Goal: among 12 films with (10-10) faces, one with an ionisation energy of 2.83 eV, within 0.10 eV. Candidates run one by one with r2SCAN in VASP. All structures had been relaxed with PBE before these calculations.

From earlier calculations, the candidates have the following band gaps.

| candidate | crystal structure | film | band gap (eV) |
|---|---|---|---|
| InAs(10-10) | wurtzite | 15.1 Å | 0.62 |
| AlN(10-10) | wurtzite | 13.6 Å | 3.13 |
| C(10-10) | P6_3/mmc | 4.4 Å, H-capped | 3.05 |
| BP(10-10) | wurtzite | 13.9 Å | 0.69 |
| Si5PbC6(10-10) | P31m | 14.4 Å | 1.81 |
| YAl2N3(10-10) | P-3m1 | 13.4 Å | 0.55 |
| AlGa2In3N6(10-10) | P31m | 15.2 Å | 0.99 |
| MgTe(10-10) | P6_3mc | 12.0 Å | 2.43 |
| HfTiC2(10-10) | R-3m | 3.7 Å | 0.59 |
| K2PtF6(10-10) | P-3m1 | 10.2 Å | 2.97 |
| K2Si2Pb2O7(10-10) | P-3 | 14.9 Å | 3.49 |
| Na3Sb(10-10) | P6_3/mmc | 4.6 Å | 0.56 |

The choice is guided by earlier results for films with (10-10) faces: where the band gap is larger, the ionisation energy is mostly higher.

Run 1 is HfTiC2(10-10), with ionisation energy at 3.96 eV.

To bring the result down, YAl2N3(10-10) was tried, having a smaller band gap of 0.55 eV. It gives 2.24 eV.

That is too low, so the next candidate has a larger band gap: Na3Sb(10-10), with 0.56 eV. It gives 2.81 eV.

This crystal meets the target of 2.83 eV within tolerance. Search ends.